# A target elastic constant C11 among crystals of space group P3m1

Among 10 crystals of space group P3m1, which one has an elastic constant C11 of 95.3 GPa? The tolerance is 4.0 GPa. Candidates are calculated one after another with r2SCAN in VASP. The volume per atom of each candidate is known from earlier calculations. The values are listed below.

```
candidate	volume per atom (Å³)
Al4Bi2SbP	28.462
Al2GaP3	20.415
InB2As3	18.515
CdHg2Te2S	32.207
GaIn2As3	26.594
Hg2TeS	30.785
Al2InAs3	24.634
Mg2SeS	24.326
Si2Sn	24.517
Si5C	16.745
```

Within crystals of space group P3m1, the volumes per atom and elastic constants C11 from earlier results mostly move in opposite directions. A larger volume per atom thus points to a lower elastic constant C11. This guides which candidate is tried next.

1. Candidate one is Si5C. Its calculated elastic constant C11 is 189.7 GPa.
2. This is too high. A crystal with a larger volume per atom is next: GaIn2As3, with 26.594 Å³. It gives 107.3 GPa.
3. From a linear estimate through the last two points, the target lies at a volume per atom of about 28.028 Å³. Al4Bi2SbP, at 28.462 Å³, comes closest and returns 96.0 GPa.

The tolerance is met by this crystal. The search took three runs in total.